## Tuning the biaxial strain in the (001) plane to reach a chosen density for Y2CdS4 (spinel)

Task: find the biaxial strain in the (001) plane that gave Y2CdS4 (spinel) a density of 4.07 g/cm³, to within 0.01 g/cm³. The calculations were done with PBEsol in VASP 6.6.1. The available settings were -3, -1.5, 0, +1.5 and +3 %, and no calculations were made between or beyond them.

At +1.5 %, the first calculation gave 3.99 g/cm³. At this stage the value was too low. It is known that stretching a crystal usually lowers its density. The search therefore continued with -1.5 %, and the result was 4.07 g/cm³. With the result inside the tolerance around the target of 4.07 g/cm³, the search finished after two runs.